Target: a band gap of 1.973 eV, within 0.200 eV, among 13 crystals of space group P-3m1. Each candidate is calculated in turn using r2SCAN in VASP 6.6.1. The formation energy of each candidate, from earlier calculations, is listed below.

```
candidate  formation energy (eV/atom)
Cs2PdC2                        -0.105
Re2WO9                         -1.856
BaCd2As2                       -0.805
Sn3SeS2                        -0.412
Rh3Mo2                          0.119
La2Se2S                        -2.275
MnCdS2                         -0.852
Ti4AlInN2                      -1.262
NbMo2N3                        -0.737
Cd3SeS2                        -0.684
Ta3Cu2                          0.471
K3MgCd2F9                      -2.991
RbKZrF6                        -3.684
```

Earlier results for crystals of space group P-3m1 show that those with a higher formation energy mostly have a smaller band gap, which guides the choice.

The first candidate is K3MgCd2F9, with a band gap of 4.944 eV.

The last result is too high, so a crystal with a higher formation energy comes next: Ti4AlInN2, at -1.262 eV/atom. It gives 0.000 eV.

By a linear estimate, the target corresponds to a formation energy of about -1.952 eV/atom. Of the remaining candidates, Re2WO9 is closest at -1.856 eV/atom. Its result is 0.000 eV.

As the value is below the target, La2Se2S is chosen next for its lower formation energy of -2.275 eV/atom. It yields 2.165 eV.

The search ends with this crystal, which meets the target after four runs.